Search among crystals of space group Imm2 for a target maximum zone-centre phonon frequency without LO shift

Of 9 crystals of space group Imm2, which reaches a maximum zone-centre phonon frequency without LO shift of 543.12 cm⁻¹, within 8.00 cm⁻¹? Calculations with PET-OMat-S+D3(BJ) in UPET answer this, one candidate at a time. The table gives the volume per atom of every candidate from earlier calculations.

```
candidate,volume per atom (Å³)
AuSi2P3,18.820
Si2Ge3Sn,23.480
GdScAlN3,11.678
Al3AsP2,21.041
TaNbP2,15.545
AlIn2As3,26.421
YScInN3,12.802
Al2InSbAs2,26.408
AlIn2Sb3,32.908
```

Among crystals of space group Imm2, those with a larger volume per atom have mostly had a lower maximum zone-centre phonon frequency without LO shift in earlier results, and the search uses this.

AuSi2P3 is calculated first and gives 529.14 cm⁻¹. The value lies below the target, so TaNbP2 is chosen for its smaller volume per atom, 15.545 Å³. It yields 398.41 cm⁻¹. The result for TaNbP2 moved away from the target, against the rule of thumb, so volume per atom is not all that counts. As the result falls short of the target, we turned to GdScAlN3, whose volume per atom is smaller (11.678 Å³). The calculated value is 623.51 cm⁻¹. Following a linear estimate, the target should lie at a volume per atom of about 13.059 Å³. No remaining crystal is closer to this than YScInN3, at 12.802 Å³. Its result is 537.66 cm⁻¹. This is within the tolerance, and the search stops at this crystal after four runs.